### Picking one of the crystals that contain germanium by its band gap

The task is to find a crystal with a band gap of 2.785 eV among 11 crystals that contain germanium. A result within 0.100 eV counts. We run LDA in GPAW, one candidate at a time. Keep in mind where the structures come from. They were relaxed earlier with PBE.

The mean atomic mass needs no new calculation. Here are the known values for all candidates.

| candidate | mean atomic mass (u) |
|---|---|
| ZnIn2GeO6 (R-3) | 46.36 |
| Ge6Sn3Te3SeS5 (P31m) | 78.55 |
| Ru2Ge3 (I4/mmm) | 84.01 |
| AuGe2SbTe5 (P3m1) | 122.44 |
| HfGe3F10 (Pmmm) | 41.88 |
| CoGe (CsCl type) | 65.78 |
| GePbBi2 (P3m1) | 174.45 |
| ZrTiGe2O6 (Amm2) | 38.03 |
| SiGeO4 (Pnc2) | 27.45 |
| Sc2GeSe3S (Imm2) | 61.64 |
| InGeBiTe4 (I-4m2) | 129.55 |

For crystals that contain germanium, past results show a trend. When the mean atomic mass is higher, the band gap is mostly smaller. We let this guide the search. The first candidate is ZnIn2GeO6. Its band gap comes out at 1.061 eV. Since the value is too low, a crystal with a lower mean atomic mass is chosen next. This is SiGeO4, with 27.45 u, and it gives 2.831 eV. That is our crystal. In total we made two runs.